**Finding the biaxial strain in the (0001) plane that gives MgHgSe2 (R3m) a chosen strain normal to the plane**

The task here is to find the biaxial strain in the (0001) plane that brings the strain normal to the plane of MgHgSe2 (R3m) to -0.62 %, with a tolerance of 0.10 %. The answer comes from calculations with MACE-MPA-0 using MACE 0.3.16. Calculations are available only at the following settings: -1.6, -0.8, +0.8 and +1.6 %.

The search begins at -0.8 %, where the result is 0.62 %.

The value so far is too high. Since a crystal that is stretched in a plane usually gets thinner across it, the next setting should lie on the side this indicates, so we try +0.8 %. It gives -0.61 %.

The search therefore ends after two runs, since the result is within the tolerance.